Using vdW-DF-C09 in SIESTA 5.4.2, we seek the biaxial strain in the (0001) plane for which the volume per atom of CdSe (wurtzite) comes to 28.20 Å³, allowing a tolerance of 0.03 Å³. Runs were possible at -0.75, 0, +0.75 and +1.5 % and at no other settings, which limits the question to these points.

At 0 %, the initial run gives 28.00 Å³.

The value so far was too low. Because stretching a crystal usually gives it more volume, the next run used +0.75 %, which gave 28.19 Å³.

This meets the target of 28.20 Å³ within the tolerance, and the search stops.